### Searching crystals of two elements for a chosen linear thermal expansion coefficient at 300 K

This search goes through 13 crystals of two elements to find one with a linear thermal expansion coefficient at 300 K of 14.29 ×10⁻⁶/K, within 0.70 ×10⁻⁶/K. The linear thermal expansion coefficient at 300 K is calculated with PBEsol in VASP 6.6.1, one candidate at a time. The table below collects the shear modulus for all candidates, known from earlier calculations.

| candidate | structure | shear modulus (GPa) |
|---|---|---|
| Cr3Ge | Pm-3n | 145.8 |
| Al5Mo | P6_322 | 100.0 |
| RhO2 | rutile | 100.6 |
| BaSn | Cmcm | 16.4 |
| SnS2 | Fd-3m | 27.1 |
| CrSi2 | P6_422 | 167.2 |
| Ti3Al | Cu3Au type | 71.4 |
| Sr3Ca | Cu3Au type | 6.7 |
| GeO2 | I-42d | 17.0 |
| In2O3 | R-3c | 63.3 |
| ScRh3 | Cu3Au type | 93.6 |
| Li3Au | Fm-3m | 10.9 |
| LuAg2 | I4/mmm | 38.1 |

What do earlier results for crystals of two elements tell us? Mostly, a higher shear modulus goes together with a smaller linear thermal expansion coefficient at 300 K, and we will let this guide the choice.

1. The first candidate is ScRh3, and its linear thermal expansion coefficient at 300 K comes out as 9.29 ×10⁻⁶/K.
2. This is too low, so a crystal with a lower shear modulus is taken next: In2O3, with 63.3 GPa. It gives 6.20 ×10⁻⁶/K.
3. Here In2O3 breaks the rule of thumb, since its result lies further from the target. This shows that shear modulus is not everything, so we keep searching. Because the result is too low, we choose BaSn, whose shear modulus of 16.4 GPa is lower. Its result is 14.18 ×10⁻⁶/K.

This is the crystal we were looking for, so the search is finished.